We ask at which biaxial strain in the (0001) plane the mean nearest-neighbour distance of Al2GaAs2P (P3m1) reaches 2.380 Å, within 0.002 Å, and answer this with calculations using GFN1-xTB in tblite 0.8.0. Runs are available at -3.6, -2.4, -1.2 and 0 % and at no other settings.

A first run at 0 % returns 2.415 Å. The search now has a value that is too high. Because stretching a crystal usually moves its atoms apart, it turns to -1.2 %, and this run produces 2.402 Å. Drawing a straight line through the two latest results puts the target near -3.2 %. At -3.6 %, the closest setting on offer, the result is 2.379 Å. This is within the tolerance of the target value, so the search ends.

For reference, the table below gives the full sequence of runs described so far.

| strain (%) | mean nearest-neighbour distance (Å) |
|---|---|
| 0 | 2.415 |
| -1.2 | 2.402 |
| -3.6 | 2.379 |